Tuning the maximum zone-centre phonon frequency without LO shift of Al2O3 (R-3c) through the biaxial strain in the (0001) plane

To find the biaxial strain in the (0001) plane at which Al2O3 (R-3c) attains a maximum zone-centre phonon frequency without LO shift of 742.47 cm⁻¹, within 4.00 cm⁻¹, we performed a series of PBE calculations with VASP 6.6.1. Since runs are possible only at -3, -1.5, 0, +1.5 and +3 %, the answer is restricted to these values.

At 0 %, the initial run gives 719.53 cm⁻¹.

The value is below the target, but a single point cannot reveal which way to move, so a further calculation at +3 % was performed. It gives 678.85 cm⁻¹.

A straight line through the last two results reaches the target at about −1.7 %. The nearest available setting is −1.5 %, which gives 741.40 cm⁻¹.

The result is thus within the tolerance, and the search concluded after three runs in total.